The question addressed here was at which share of Cl replaced by Br the electronic permittivity of Mg4AsCl5 (P-62m) would equal 3.986 to within 0.010. It was answered with PBEsol calculations in VASP 6.6.1. The grid of settings comprised 0, 20, 60, 80 and 100 % only.

Starting at 80 %, we obtained 3.956.
The value was too low. To establish which way to proceed, a second run was carried out at 20 %, with the result 3.645.
The last step had moved in the wrong direction, so the next run was made on the other side, at 100 %. It gave 3.992.
With this result inside the tolerance, the search ended.